Determination of the thickness of a film with (110) faces that yields a prescribed ionisation energy in GaP (zinc blende)

A sequence of runs with revPBE in SIESTA is carried out to identify the thickness of a film with (110) faces at which the ionisation energy of GaP (zinc blende) equals 5.225 eV within 0.006 eV. The geometries used here had been obtained beforehand by relaxation with PBEsol. The settings considered here are restricted to 3.8, 5.8, 7.7 and 9.6 Å.

The first run, at 7.7 Å, yields 5.213 eV. The result falls short of the target. A second run, at 3.8 Å, is needed to establish the direction, and it gives 5.416 eV. The target is bracketed by 3.8 Å and 7.7 Å. At 5.8 Å, which lies in between, 5.228 eV is obtained. This lies within the tolerance, and the search was concluded after three runs.